### Searching crystals that contain oxygen for a target Young's modulus

We search 11 crystals that contain oxygen for one with a Young's modulus of 64.89 GPa, within 10.00 GPa. Each candidate is calculated in turn with PET-MAD-S 1.6 in UPET 0.3.1.

From earlier calculations, the candidates have the following volumes per atom.

```
candidate         structure  volume per atom (Å³)
TiO2                 P3_221                19.748
Ba2TiMoO6            P4/mmm                12.959
SiO2               P4_12_12                14.366
Li2WPbO6               P4/m                12.002
BaSeO3               P2_1/m                17.449
AgWO3      cubic perovskite                11.781
SiGeSn2O8              C2/m                10.270
Cu2PdO4              I4_1/a                10.305
BaTaO3     cubic perovskite                13.647
V2In4O7               P-3m1                17.626
WMoO4                P2_1/c                10.978
```

In earlier results for crystals that contain oxygen, a larger volume per atom usually came with a lower Young's modulus. The search makes use of this. For TiO2, the first candidate, the Young's modulus is 42.51 GPa. Since the value is too low, we move to V2In4O7, which has a smaller volume per atom (17.626 Å³). The result is 33.17 GPa. With V2In4O7, we moved away from the target, which the rule of thumb did not predict. The volume per atom alone does not decide the outcome. The search continues. We need a higher value, so we choose BaSeO3 with its smaller volume per atom of 17.449 Å³. It gives 66.99 GPa. The search ends here, since this crystal is the one sought.